## Screening crystals that contain aluminium by band gap

Which of 10 crystals that contain aluminium has a band gap of 4.024 eV, within 0.200 eV? The band gap is calculated for one candidate at a time, with revPBE+D3(BJ) in the unnamed plane-wave code. Each candidate has a known mean nearest-neighbour distance. These values come from earlier calculations and are listed below.

| candidate | structure | mean nearest-neighbour distance (Å) |
|---|---|---|
| ScAlO3 | R-3c | 1.91 |
| AlGa2InSb3As | Pm | 2.58 |
| AlGa2InSb2As2 | Pm | 2.53 |
| LuAlO3 | R-3c | 1.95 |
| AlGa2InSb4 | Pm | 2.66 |
| AlInO3 | R-3c | 1.95 |
| AlBiO3 | R-3c | 2.01 |
| AlGa2InSbAs3 | Pm | 2.49 |
| AlGa2InAs4 | Pm | 2.46 |
| LaAlO3 | R-3c | 2.02 |

Among crystals that contain aluminium, a larger mean nearest-neighbour distance mostly goes with a smaller band gap. Earlier results show this. We use it to pick the next candidate.

We start with AlInO3. The result is 2.146 eV. That is too low. So a crystal with a smaller mean nearest-neighbour distance comes next: ScAlO3, whose mean nearest-neighbour distance is 1.91 Å. It gives 4.022 eV. The search ends with ScAlO3. Its value of 4.022 eV lies within the tolerance. Total: two runs.